**VGaS4 (Cmcm): setting the band gap by changing the biaxial strain in the (001) plane**

At which biaxial strain in the (001) plane does the band gap of VGaS4 (Cmcm) reach 0.301 eV, within 0.010 eV? Calculations with PBEsol in VASP answer this. Only the values -1.6, -0.8, 0, +0.8 and +1.6 % can be sampled in the calculations.

At -0.8 %, the first run gives 0.339 eV. The value is too high. A second run, at +0.8 %, is needed to see which way to go. It gives 0.461 eV. From a straight line through the last two points, the target lies at about -1.30 %. The run at -1.6 % gives 0.271 eV. No setting meets the target. The settings -1.6 % and -0.8 % are neighbours, and the target of 0.301 eV lies between their results. Neither result is within the tolerance. The closest is -1.6 %, with 0.271 eV. A straight line between the two results reaches the target at about -1.25 %.